## Biaxial strain in the (001) plane and the band gap of WSnO5 (Pm)

At which biaxial strain in the (001) plane does the band gap of WSnO5 (Pm) come to 0.390 eV, within 0.020 eV? I used PBE calculations in VASP 6.6.1 to find out. All calculations start from structures that I relaxed earlier with PBEsol. My runs can be set up at -1.6, -0.8, 0, +0.8 and +1.6 % and nowhere else.

A first calculation at 0 % gives 0.487 eV. That is too high, and one run does not show which way to go, so I made a second run at -1.6 %. It gives 0.711 eV.

The linear estimate from the last two runs is about +0.69 %. I used +0.8 %, the nearest setting available, and it gives 0.438 eV. The last step went the right way but not far enough, so I ran +1.6 %, further on. It gives 0.396 eV. That result lies close enough to the target of 0.390 eV, and the search stops after four runs.